**Which of the crystals that contain zirconium has the wanted Young's modulus**

Among 8 crystals that contain zirconium, we look for one with a Young's modulus within 9.0 GPa of 323.3 GPa. Calculations with PET-OMat-S in UPET are run for one candidate at a time.

We begin from earlier calculations, which give the following formation energy for the candidates.

| candidate | structure | formation energy (eV/atom) |
|---|---|---|
| ZrNbCu2 | Pmma | 0.0204 |
| ZrHfGa6 | I4mm | -0.4177 |
| Cs2ZrPCl | P-6m2 | -0.8688 |
| Zr3MoSi4 | Pm | -0.7329 |
| Zr3Nb3SnSb | R3 | -0.2665 |
| ZrVN2 | P3m1 | -1.3572 |
| ZrHfNbN3 | I4mm | -1.5487 |
| ScZrHf2 | Pmm2 | -0.0031 |

The choice is guided by earlier results for crystals that contain zirconium, in which a higher formation energy mostly comes with a lower Young's modulus.

We begin with ZrNbCu2. Its Young's modulus comes out as 72.7 GPa. The result is below the target. We therefore turn to a crystal with a lower formation energy, namely ZrVN2 (-1.3572 eV/atom), and obtain 302.3 GPa. From a straight line through the two latest results, we expect the target near a formation energy of -1.4832 eV/atom. The nearest remaining candidate is ZrHfNbN3, with -1.5487 eV/atom, which gives 324.6 GPa. No further crystals need to be checked, since this one is within the tolerance of the target.